### Which of the films that contain cobalt comes closest to a target density of states near the Fermi level

Here the task is to pick, out of 11 films that contain cobalt, one whose density of states near the Fermi level is 0.713 states/eV per atom, within 0.040 states/eV per atom. Each candidate is run separately with PBEsol in Quantum ESPRESSO. Here is the mean nearest-neighbour distance for each candidate, taken from earlier calculations:

```
candidate	crystal structure	film	mean nearest-neighbour distance (Å)
V2CoSe4(010)	C2/m	5.0 Å	2.3235
CoNiSi4(100)	C2/m	18.5 Å	2.2823
Co2AgIr(110)	Pmmm	8.5 Å	2.4943
Al2CoNi(110)	P4/mmm	6.0 Å	2.4202
CoNiSi2(110)	P4/mmm	7.8 Å	2.3302
LaCoAgGe2(100)	I-4m2	8.4 Å	2.5230
FeCo(010)	Cmmm	15.9 Å	2.3976
MnCoGe(11-20)	P6_3/mmc	4.0 Å	2.4379
CoPt(001)	–	9 Å, Pt at the surface	2.5544
ZnCoAsBr(11-20)	R3m	3.5 Å	2.3379
CoNi2Si6(001)	Immm	11.3 Å	2.2936
```

Among films that contain cobalt, a larger mean nearest-neighbour distance mostly goes with a higher density of states near the Fermi level, at least in earlier results. That is a useful guide here.

A first run on CoNiSi4(100) yields 0.195 states/eV per atom. That is too low, so a crystal with a larger mean nearest-neighbour distance comes next: Al2CoNi(110), whose mean nearest-neighbour distance is 2.4202 Å. It gives 0.694 states/eV per atom. With that, the search is over, since this crystal meets the target within tolerance.